## The biaxial strain in the (001) plane at which Ga2TeSe (Ima2) reaches a target volume per atom

We search for the biaxial strain in the (001) plane that sets the volume per atom of Ga2TeSe (Ima2) to 25.5 Å³ within 0.1 Å³. Each run uses PBEsol in SIESTA 5.4.2. Calculations are available only at -1.5, 0, +1.5 and +3 %.

We start at 0 %. This gives 25.0 Å³.

The current result is too low. It is known that stretching a crystal usually gives it more volume. This points to +1.5 %, which yields 25.5 Å³. With this result inside the tolerance, the search stops.